Here the target is a band gap of 2.19 eV for Cs2InAuCl6 (Pmn2_1), within 0.02 eV, and the quantity we vary is the pressure. Calculations are done with HSE06@PBE in GPAW 26.7.0. We did not relax the structures again, since they had already been relaxed with PBE. Keep in mind that calculations are available only at 0, 2, 4 and 8 GPa, so the answer has to be one of these settings.

The calculation at 0 GPa comes out at 2.02 eV. A value that is too low at an extreme setting leaves only one direction open. Accordingly, 4 GPa was examined next, and it gave 2.18 eV. This meets the target of 2.19 eV within the tolerance, so no further runs are needed.